Which pressure brings the lattice parameter a of Hf2TiMoSi4 (Pmmm) to 3.616 Å? We accept results within 0.003 Å. Each run is done with VASP 6.6.1 at the r2SCAN level. Only the settings 0, 4, 8, 12 and 16 GPa are available for runs.

The search begins at 0 GPa, with a result of 3.666 Å. The search stands at a value that is too high. It is known that pressure usually shortens the lattice parameters. Following that, the next setting is 4 GPa. It gives 3.652 Å. A straight line through the last two runs reaches the target at about 14.3 GPa. The nearest available setting is 16 GPa, which gives 3.598 Å. The last two runs suggest, by a straight line, a setting of about 12.0 GPa. The closest we can use is 12 GPa. It gives 3.617 Å. That is within the tolerance of the target. The search ends here.